For 8 crystals of three elements, a minimum direct gap of 1.28 eV is sought, within 0.10 eV. One candidate at a time is calculated, using B3LYP in the unnamed code. For each candidate, mean nearest-neighbour distance has already been calculated. The results are given in the table.

```json
[
  {"candidate": "AgGaS2", "structure": "P3m1", "mean nearest-neighbour distance (Å)": 2.49},
  {"candidate": "CuScO2", "structure": "R-3m", "mean nearest-neighbour distance (Å)": 1.92},
  {"candidate": "LiScO2", "structure": "R-3m", "mean nearest-neighbour distance (Å)": 1.85},
  {"candidate": "ScAgO2", "structure": "R-3m", "mean nearest-neighbour distance (Å)": 2.11},
  {"candidate": "LuSiO", "structure": "R-3m", "mean nearest-neighbour distance (Å)": 2.28},
  {"candidate": "AlAuTe2", "structure": "I-42d", "mean nearest-neighbour distance (Å)": 2.71},
  {"candidate": "ScAgS2", "structure": "P3m1", "mean nearest-neighbour distance (Å)": 2.55},
  {"candidate": "AlAgS2", "structure": "P3m1", "mean nearest-neighbour distance (Å)": 2.44}
]
```

The choice is guided by earlier results for crystals of three elements. In these, a larger mean nearest-neighbour distance mostly went with a smaller minimum direct gap.

First, AgGaS2 is calculated. The result is 2.15 eV.

Too high a value is found. Next comes AlAuTe2, whose mean nearest-neighbour distance is larger, at 2.71 Å. The result is 1.24 eV.

With AlAuTe2, the target is reached: 1.24 eV. The search is complete after two runs.